Setting the mean nearest-neighbour distance of AlGaO3 (R3m) by adjustment of the biaxial strain in the (0001) plane

The question is at which biaxial strain in the (0001) plane the mean nearest-neighbour distance of AlGaO3 (R3m) reaches 1.8626 Å, to within 0.0010 Å. Calculations with VASP at the PBE+D3(BJ) level are used to answer it. Calculations are, however, available only at -1, -0.5, 0, +0.5 and +1 %, so the answer must be drawn from these settings alone.

Starting at -1 %, one obtains 1.8481 Å. Because stretching a crystal usually moves its atoms apart, a value that is too low indicates which side of the range to explore. The next run, at 0 %, yields 1.8580 Å. Drawing a straight line through the two most recent results, one expects the target at roughly +0.46 %. At +0.5 %, the nearest available setting, the value is 1.8625 Å. This falls within the tolerance, and the search concludes after three runs.